For Al2In2AsP3 (R3m), we look for the biaxial strain in the (0001) plane at which the density equals 3.91 g/cm³ to within 0.01 g/cm³. Each run uses SevenNet-0 in SevenNet 0.13.0. Only the settings -3.6, -2.4, -1.2 and 0 % can be computed, and the search is restricted to them.

The search begins at 0 %, which gives 3.87 g/cm³.

So far the result is too low. It is known that stretching a crystal usually lowers its density. This points to −1.2 % as the next setting, which yields 3.93 g/cm³. No setting meets the tolerance. The target of 3.91 g/cm³ lies between the results for −1.2 % and 0 %, which are neighbouring settings, but neither is close enough. The nearer one is −1.2 %, with 3.93 g/cm³. A straight line between the two results reaches the target at about −0.8 %.